The task is to find the strain along [010] under uniaxial stress at which ScNbN2O (Cmmm) has a minimum direct gap of 1.468 eV. A deviation of 0.010 eV is allowed. Each run uses PBE in VASP. Only a fixed set of settings is available. These are -1, 0, +1 and +2 %.

The first run is at 0 %. It gives 1.541 eV. The result is above the target. We do not yet know the direction. A second run at +1 % gives 1.606 eV. A straight line through the last two runs reaches the target at about −1.1 %. The nearest available setting is −1 %. It gives 1.475 eV. The value lies within the tolerance. We stop after three runs.